Using PBE in SIESTA, we calculate the band gap of Al2SiO5 (Pnma) at several settings of the biaxial strain in the (100) plane, looking for the one that gives 5.07 eV within 0.03 eV. The geometry of each crystal comes from an earlier relaxation with PBEsol, a separate method. Runs are available at -3, -1.5, 0, +1.5 and +3 % and at no other settings.

We start at -1.5 % and get 5.24 eV.

That is too high. With one run we cannot yet tell which way to go, so we try +1.5 % next and get 4.90 eV.

A linear estimate from the last two runs points to about 0.0 %. The nearest setting available is 0 %, and there the result is 5.09 eV.

This result is close enough to the target, so the search stops after three runs.